### Strain along [001] under uniaxial stress as a route to a target mean nearest-neighbour distance in RuSnPb2O6 (I4/m)

Calculations with PBEsol in Quantum ESPRESSO 7.5 are used to find at which strain along [001] under uniaxial stress the mean nearest-neighbour distance of RuSnPb2O6 (I4/m) comes to 2.1146 Å, within 0.0005 Å. Runs could be performed at -1.6, -0.8, 0, +0.8 and +1.6 % and at no other settings.

A first calculation at −0.8 % gives 2.1106 Å. Here the value was too low, and stretching a crystal usually moves its atoms apart. The next setting chosen on that basis was 0 %, giving 2.1133 Å.

Further along, at +1.6 %, the value becomes 2.1165 Å, the previous step having been too short. Drawing a straight line through the last two results puts the target near +0.65 %, so the next run is at +0.8 %, the closest setting available. It gives 2.1149 Å. Since this is within the tolerance of the target value, the search was complete after four runs.

Below, each of the runs described in this section is listed in the order in which it was made.

| strain (%) | mean nearest-neighbour distance (Å) |
|---|---|
| −0.8 | 2.1106 |
| 0 | 2.1133 |
| 1.6 | 2.1165 |
| 0.8 | 2.1149 |